This search covers 9 crystals that contain germanium, and the aim is a density of states near the Fermi level of 0.311 states/eV per atom within 0.010 states/eV per atom. Candidates are calculated one by one with rMS-RPBEl in VASP. The table below lists the volume per atom for each candidate, taken from earlier calculations.

```
candidate     structure  volume per atom (Å³)
SrCuAuGe2         I-4m2                20.163
Cu2Ge      antifluorite                14.827
SrCuAgGe2         I-4m2                20.271
Si4GeC3           P-43m                12.829
HgGeH6            Fm-3m                12.214
GeSn3             I-42d                25.239
GeSn2          fluorite                27.475
ZnGeH6              R-3                10.460
Be2Ge      antifluorite                13.052
```

Among crystals that contain germanium, a larger volume per atom has mostly gone with a higher density of states near the Fermi level in earlier results. The choice of candidates follows this trend. A first calculation, for ZnGeH6, yields a density of states near the Fermi level of 0.117 states/eV per atom. Since the result is below the target, the next candidate has a larger volume per atom. The choice is SrCuAuGe2 (20.163 Å³), which gives 0.314 states/eV per atom. Here the search stops, since this crystal meets the target within the tolerance.